This section determines, by PBE calculations in VASP, the biaxial strain in the (001) plane for which the minimum direct gap of LaScSi2O7 (C2) is 4.841 eV, within 0.009 eV. Calculations can be carried out only at the following settings: -3, -2, -1 and 0 %.

The first run, at 0 %, gives 4.753 eV. The value from the first run was too low, and that run already used an extreme setting. So the search can only go one way. −1 % comes next and gives 4.836 eV. As this is within the tolerance of the target value, no further runs were made. The search required two runs.